This section looks for the share of Ni replaced by Pt at which the density of states near the Fermi level of FeNi3 (Cu3Au type) comes to 0.957 states/eV per atom (to within 0.008 states/eV per atom). The calculations use PBEsol in the unnamed plane-wave code. The choice of settings is limited to 0, 33.3, 66.7, 83.3 and 100 %, and no further values can be calculated.

We begin at 83.3 %, which gives 1.041 states/eV per atom. The value is too high. A single run cannot tell us in which direction to move, so we try 33.3 % next, which gives 0.933 states/eV per atom. As the target lies between the results for 33.3 % and 83.3 %, a run at 66.7 %, between them, comes next. It gives 0.954 states/eV per atom. That is close enough to the target to count, and the search ends here. Between the runs, the value should equal 0.957 states/eV per atom exactly at about 67.3 %, by interpolation.